The aim of this search is to find the biaxial strain in the (100) plane at which the in-plane stress of GaCdPd10As2 (Pmmm) reaches -1.02 GPa, within 0.20 GPa. The question is answered with PET-OMAD-S calculations in UPET. It should be kept in mind that the runs are restricted to the settings -1, -0.5, +0.5 and +1 %.

The search begins at -1 %, where the result is -1.98 GPa. More stretching needs more tensile stress, as is known from physics. With the current value too low, this fixes the side on which the next setting lies, and -0.5 % was therefore run. Its result was -0.94 GPa. This is close enough to the target to end the search, which took two runs in total. If the results are interpolated, the setting for exactly -1.02 GPa comes out at roughly -0.538 %.